Identifying a crystal with the required ionisation energy from among films that contain germanium

Which of 10 films that contain germanium has an ionisation energy of 4.89 eV, within 0.01 eV? Candidates are calculated one by one, using PBE in VASP. The crystal structures were relaxed beforehand with PBEsol. The band gap of each candidate is known from earlier calculations and is listed below.

```
candidate        crystal structure             film  band gap (eV)
Si3Ge(100)                    Fmm2  5.8 Å, H-capped           1.66
Ge2SnSe3(11-20)               P3m1            6.0 Å           0.43
Si2GeSn(11-20)                 R3m  8.2 Å, H-capped           1.22
MgGeN2(100)                 Pna2_1            5.5 Å           1.53
Sc2GeTe4(100)                I-4m2           11.7 Å           0.49
GeSnTeSe(010)                   Cm            8.4 Å           0.51
GeSnTeS(11-20)                 R3m            8.3 Å           0.69
Ge2Sb2Te5(110)                 P-1           10.1 Å           0.25
GeSn2C(11-20)                  R3m            3.9 Å           0.54
Ge2SnTe3(010)                   Cm            6.4 Å           0.48
```

Past results for films that contain germanium suggest that a larger band gap mostly means a higher ionisation energy, and this is used to guide the search. The first candidate is Ge2SnTe3(010), with an ionisation energy of 4.57 eV. This is below the target, so a crystal with a larger band gap was chosen next: Si2GeSn(11-20), whose band gap is 1.22 eV. It gives 4.59 eV. Next comes Si3Ge(100), chosen for its larger band gap of 1.66 eV because the last result was too low, and it yields 5.10 eV. From the last two results, a linear estimate puts the target at a band gap of roughly 1.48 eV. Among those left, MgGeN2(100) is nearest with 1.53 eV. It yielded 4.89 eV. The result lies within tolerance of the target of 4.89 eV, so the search closes with this crystal.